The task was to find the isotropic strain at which the shortest interatomic distance of CoPdO2 (R-3m) reached 1.94 Å, within 0.01 Å. This was determined with PBE calculations in the unnamed code. Runs were restricted to -3.53, -0.46, 0 and +1.4 %.

The first run, at -3.53 %, gave 1.85 Å. It was known that stretching the lattice lengthens the bonds. As the current value was too low, the search moved to -0.46 %, which gave 1.90 Å. A linear estimate from the last two results put the target at about +2.00 %. The run was made at +1.4 %, the closest setting, and gave 1.94 Å. At +1.4 %, the value of 1.94 Å was within tolerance, and the search ended after three runs.